This section looks for the biaxial strain in the (001) plane that brings the mean nearest-neighbour distance of Ti8CN7 (Cmmm) to 2.0624 Å within 0.0010 Å. Each run is a GFN1-xTB calculation in tblite. The settings we are able to run are 0, +1, +2 and +3 %, and no others.

The first run, at 0 %, gives 2.0760 Å.

The first run used the setting at one end of the range, and its result was already too high. That leaves only the settings on one side, so the next run uses +2 %, which gives 2.0630 Å.

That is close enough to 2.0624 Å, and the search ends after two runs.